## Search over thickness of a film with (010) faces for a target mean nearest-neighbour distance in CoNiSi2 (Pmc2_1)

At which thickness of a film with (010) faces does the mean nearest-neighbour distance of CoNiSi2 (Pmc2_1) come to 2.242 Å, to within 0.002 Å? Calculations with r2SCAN in the unnamed plane-wave code are used to answer this. Calculations are available only at the following settings: 5.7, 11.5, 17.2 and 23 Å.

The first run, at 5.7 Å, gives 2.205 Å. At the extreme setting used first, the value was too low. This leaves only the settings on one side to be tried. The run at 17.2 Å gives 2.242 Å. This is close enough to the target of 2.242 Å to satisfy the tolerance. The search therefore ends, having required two runs.